### Crystals that contain hafnium: search for a set mean nearest-neighbour distance

The aim was to find which of 13 crystals that contain hafnium had a mean nearest-neighbour distance of 2.1629 Å, within 0.0300 Å. The mean nearest-neighbour distance was calculated with PET-OMat-S in UPET, one candidate at a time.

The known values of mean atomic mass for the candidates were:

| candidate | mean atomic mass (u) |
|---|---|
| Hf2SiGeO8 (I-4m2) | 49 |
| Sr2HfSnO6 (Fm-3m) | 57 |
| CaHfMoO6 (P312) | 46 |
| Zr2Hf2CN3 (R-3m) | 74 |
| Hf3P2 (Pnma) | 119 |
| HfTiVN3 (C2/c) | 53 |
| HfPd3 (R-3m) | 124 |
| ZrHf3O8 (P-4m2) | 63 |
| K2HfMoO6 (P4/mmm) | 45 |
| ZrHf2SiO8 (Cmmm) | 50 |
| HfTi5Si4 (P4/m) | 53 |
| ZrHf2SiO8 (Pmm2) | 50 |
| Hf2TiCrN4 (P2/m) | 64 |

For crystals that contain hafnium, earlier results showed that the mean nearest-neighbour distance was mostly larger where the mean atomic mass was higher. The search made use of this.

ZrHf2SiO8 (Pmm2) was calculated first and gave 1.9823 Å. Since the value was below the target, the search moved to a higher mean atomic mass with Hf2TiCrN4, at 64 u, which gave 2.1741 Å. This crystal was the one sought, and no further candidates were examined.